The strain along [010] under uniaxial stress is varied until the volume per atom of CoCu2SnS4 (Fmm2), calculated with PBEsol in GPAW 26.7.0, lies within 0.01 Å³ of 18.81 Å³. The choice is limited to 0, +1, +2 and +3 %, since runs are possible only there.

Starting at 0 %, the value is 18.70 Å³.
So far the result is too low, and stretching a crystal usually gives it more volume. The search therefore continues with +2 %, giving 18.81 Å³.
The result is within the tolerance, and no further run is needed.